## Determination of the pressure at which SiS2 (P3_221) attains a target minimum optical phonon frequency

The question addressed was at which pressure the minimum optical phonon frequency of SiS2 (P3_221) attains 71.3 cm⁻¹, within 1.0 cm⁻¹. It was answered by PBEsol calculations performed with the unnamed code. Calculations can be performed only at the following settings: 0, 1.5, 3 and 4.5 GPa.

The starting point was 0 GPa, for which 58.1 cm⁻¹ was found.

A value below the target was obtained in the first run, which used a setting at one end of the range. The search is therefore continued on the one remaining side, with 3 GPa. The result is 71.7 cm⁻¹. The tolerance is met, and the search is concluded with two runs in total.